For Hf3CoRu2B3 (Amm2), the question is which biaxial strain in the (100) plane gives a mean nearest-neighbour distance of 2.3666 Å within 0.0020 Å. It is answered with MACE-MPA-0 calculations, run in MACE. The choice is limited to -1, 0, +1 and +2 %, since these are the only settings at which runs can be made.

The first run, at 0 %, gives 2.3560 Å. It is known that stretching a crystal usually moves its atoms apart. As the value obtained so far is too low, the search moves to +2 %, and the result there is 2.3704 Å. The target lies between the results at 0 % and +2 %, so the next run is at +1 %, between them. It gives 2.3626 Å. Neither of the adjacent settings +1 % and +2 % gives a result within the tolerance, although the target of 2.3666 Å lies between them. The nearer one is +2 %, with 2.3704 Å. If the result varied linearly between them, the target would be reached at about +1.5 %.

The table below lists every run described above, in the order in which it was made.

```
strain (%)	mean nearest-neighbour distance (Å)
0	2.3560
2	2.3704
1	2.3626
```